This section searches 8 films with (11-20) faces for an ionisation energy of 5.7 eV, with a tolerance of 0.1 eV. Each candidate is calculated in turn with HSE06 using Quantum ESPRESSO. The crystal structures used in these calculations had previously been relaxed with r2SCAN.

For each candidate, the band gap is known from earlier calculations and is given below.

| candidate | crystal structure | film | band gap (eV) |
|---|---|---|---|
| AlBN2(11-20) | P3m1 | 5.7 Å | 3.5 |
| B2PN(11-20) | R3m | 5.8 Å | 2.1 |
| SrZrO2(11-20) | R3m | 5.5 Å | 0.3 |
| YH2Cl(11-20) | P6/mmm | 11.4 Å | 2.3 |
| CaZn2P2(11-20) | P-3m1 | 8.0 Å | 2.0 |
| Al2PN(11-20) | P3m1 | 6.9 Å | 2.4 |
| Al2O3(11-20) | R3m | 7.5 Å | 4.9 |
| TiSi3C4(11-20) | P3m1 | 6.3 Å | 2.0 |

Within films with (11-20) faces, earlier results link a larger band gap to a higher ionisation energy in most cases. The candidates are chosen accordingly.

For Al2O3(11-20), the first candidate, the calculation gives 7.8 eV. The result lies above the target. The search therefore moves to Al2PN(11-20), whose band gap is smaller at 2.4 eV, and obtains 5.8 eV. This crystal matches the target 5.7 eV, so the search stops here after two runs.